Screening of crystals of the Cu3Au type for a chosen elastic constant C12

I wanted to find which of 12 crystals of the Cu3Au type has an elastic constant C12 of 88.49 GPa, within 7.00 GPa, calculating the elastic constant C12 for one candidate at a time with r2SCAN in VASP. Earlier calculations provide the mean nearest-neighbour distance for all candidates. I list them here.

| candidate | mean nearest-neighbour distance (Å) |
|---|---|
| Cd3Mo | 2.981 |
| La3Pb | 3.594 |
| VRh3 | 2.672 |
| YAl3 | 2.999 |
| CaCd3 | 3.263 |
| Cd3Ni | 2.921 |
| NiCu3 | 2.508 |
| Pd3Ru | 2.741 |
| ScIr3 | 2.777 |
| Cs3Sr | 5.175 |
| Ni3Ge | 2.501 |
| Pt3Sn | 2.849 |

Earlier results for crystals of the Cu3Au type link the two properties: a larger mean nearest-neighbour distance mostly means a lower elastic constant C12. I pick the candidate accordingly.

1. I started with ScIr3 and obtained 218.54 GPa.
2. Since the value exceeds the target, I took La3Pb, whose mean nearest-neighbour distance is larger at 3.594 Å. The result was 32.26 GPa.
3. Linear estimate: mean nearest-neighbour distance of about 3.347 Å. Nearest remaining candidate: CaCd3, 3.263 Å. Result: 35.62 GPa.
4. Since the value falls short of the target, I took Pt3Sn, whose mean nearest-neighbour distance is smaller at 2.849 Å. The result was 185.78 GPa.
5. The two latest results, joined by a straight line, point to a mean nearest-neighbour distance of roughly 3.117 Å. I chose YAl3, whose mean nearest-neighbour distance of 2.999 Å is closest, and got 36.65 GPa.
6. To bring the value up, I picked Cd3Ni, with a smaller mean nearest-neighbour distance (2.921 Å), and got 82.99 GPa.

This is the crystal the search was meant to find, and no further candidates need checking.